# The biaxial strain in the (001) plane at which ZrHfTi2O8 (Pmmm) reaches a given effective hole mass

For ZrHfTi2O8 (Pmmm), the question is which biaxial strain in the (001) plane brings the effective hole mass to 2.319 mₑ, within 0.006 mₑ. Runs with PBE in CP2K settle it. Only a discrete set of settings can be examined here, namely -2, -1, 0, +1 and +2 %.

At 0 %, the starting point, the result is 2.360 mₑ. Too high, then. To learn which way the value moves, a second run is made at -1 %, yielding 2.397 mₑ. A straight line through the last two runs reaches the target at about +1.1 %. The nearest setting available is +1 %, which gives 2.333 mₑ. The step was in the right direction but too short. A run further on, at +2 %, gives 2.315 mₑ. The result meets the target of 2.319 mₑ within the tolerance, which ends the search after four runs.